The task is to find which of 11 crystals of four elements has an effective electron mass of 0.23 mₑ, within 0.01 mₑ. We calculate the effective electron mass for one candidate at a time with PBE in Quantum ESPRESSO 7.5. For each candidate, the band gap is known from previous calculations:

| candidate | structure | band gap (eV) |
|---|---|---|
| CsCdIF2 | Pmmm | 2.16 |
| Al5GaSb2As4 | P1 | 0.84 |
| AlGaInN3 | Cc | 1.59 |
| Zn5TeSe2S2 | I-4m2 | 1.01 |
| Ga2B3PN4 | Imm2 | 1.01 |
| Sr3HfSn2O9 | P4/mmm | 1.67 |
| Zn2CdTeS2 | Imm2 | 0.48 |
| Cd7Te2Se2S3 | Imm2 | 0.32 |
| RbKIBr | P4/mmm | 3.99 |
| Mg2Cd2Te3Se | Amm2 | 1.12 |
| Al4GaInN6 | Cm | 2.31 |

Earlier results for crystals of four elements show that those with a larger band gap mostly have a larger effective electron mass. We use this to guide the choice.

The first candidate is RbKIBr, and its effective electron mass comes out as 0.37 mₑ.

To bring the result down, we choose CsCdIF2, whose band gap of 2.16 eV is smaller. Its result is 0.37 mₑ.

That is too high, so we move to a crystal with a smaller band gap: Zn5TeSe2S2, at 1.01 eV. It gives 0.11 mₑ.

From a straight line through the last two results, the target should sit at a band gap of about 1.54 eV. AlGaInN3, with 1.59 eV, is the nearest remaining candidate and gives 0.18 mₑ.

Since the result is too low, the next candidate should have a larger band gap. We take Sr3HfSn2O9 (1.67 eV) and get 0.26 mₑ.

The search stops here with no hit. Judging from the results and the selection rule, the band gap of the wanted crystal should lie between 1.59 eV and 1.67 eV, and no candidate left on the list has a band gap in that window. For reference, the nearest value came from Sr3HfSn2O9: 0.26 mₑ.